The task is set for SiC (wurtzite). At which biaxial strain in the (0001) plane does its minimum direct gap come to 5.23 eV, within 0.02 eV? Calculations with G0W0@LDA in ABINIT are used to answer this. For the structures, an earlier relaxation with r2SCAN was used. Runs are possible only at -1.5, -0.75, 0, +0.75 and +1.5 %.

The search is started at +0.75 %. The result is 4.91 eV. This result is too low. To find the direction, a second run is needed. At -0.75 %, it gives 5.13 eV. A straight line through the last two results points to about -1.43 %. The closest available setting, -1.5 %, gives 5.23 eV. This lies within the tolerance of the target. The search is finished after three runs.